Among 14 crystals that contain magnesium, we seek one with an effective electron mass of 0.170 mₑ within 0.010 mₑ. The calculations use PBEsol as implemented in GPAW, one candidate at a time. The table gives the band gap of the candidates, taken from earlier calculations.

| candidate | structure | band gap (eV) |
|---|---|---|
| Ca2MgCd3Sb4 | Cm | 0.35 |
| MgCdTe2 | R3m | 1.30 |
| MgS | P6_3mc | 3.32 |
| NaMgCuTe2 | P-4m2 | 1.01 |
| Mg2Cd6Te3Se4S | Cm | 0.69 |
| Ca2MgTe3 | P-3m1 | 1.51 |
| Mg3Zn3Te5Se | P3m1 | 0.95 |
| Mg5HgTe5S | Cm | 1.50 |
| MgAg2GeTeS3 | Cc | 0.66 |
| Mg3ZnGe2O8 | P-3m1 | 2.75 |
| MgZnTe2 | P6_3mc | 1.29 |
| MgCdSn2P4 | I-4 | 0.86 |
| MgCO3 | R-3c | 4.99 |
| Rb2Mg2SbP | P4mm | 1.09 |

Earlier results for crystals that contain magnesium show that a larger band gap mostly goes with a larger effective electron mass. This trend guides the choice of candidates. Mg2Cd6Te3Se4S is calculated first. The result is 0.088 mₑ. Since the value is below the target, we try Rb2Mg2SbP, with a larger band gap of 1.09 eV. This gives 0.169 mₑ. The search is complete after two runs, as this crystal meets the target within the tolerance.